Which of 9 crystals that contain bromine reaches a formation energy of −1.26 eV/atom, within 0.07 eV/atom? We answer by computing candidates in turn with PBEsol in the unnamed plane-wave code.

Previous calculations provide the mean nearest-neighbour distance for all candidates. The table below collects them.

```
candidate           mean nearest-neighbour distance (Å)
Li6CdBr8 (Fm-3m)                                   2.73
Cs5RbBr6 (P-3m1)                                   3.56
Ba5Br8Cl2 (P4/n)                                   3.18
AuBr (I4_1/amd)                                    2.41
Li2BrCl (P3m1)                                     2.39
CaHfAsBr (Pmm2)                                    2.70
K2BrClO6 (R3m)                                     1.84
Ag2AuBr3 (P-3m1)                                   2.83
Cs2Pb2I3Br3 (Cmmm)                                 3.16
```

In earlier results for crystals that contain bromine, a larger mean nearest-neighbour distance usually accompanies a lower formation energy. Candidates are chosen with this in mind.

We compute Ba5Br8Cl2 first and obtain −2.45 eV/atom. The result is too low. We therefore pick a crystal with a smaller mean nearest-neighbour distance: AuBr, at 2.41 Å. It gives −0.13 eV/atom. We draw a straight line through the last two results. It places the target near a mean nearest-neighbour distance of 2.79 Å. The nearest remaining candidate, Ag2AuBr3 at 2.83 Å, gives −0.19 eV/atom. Since the value is above the target, we try Cs2Pb2I3Br3, with a larger mean nearest-neighbour distance of 3.16 Å. This gives −1.29 eV/atom. This crystal is therefore the one sought, and the search ends.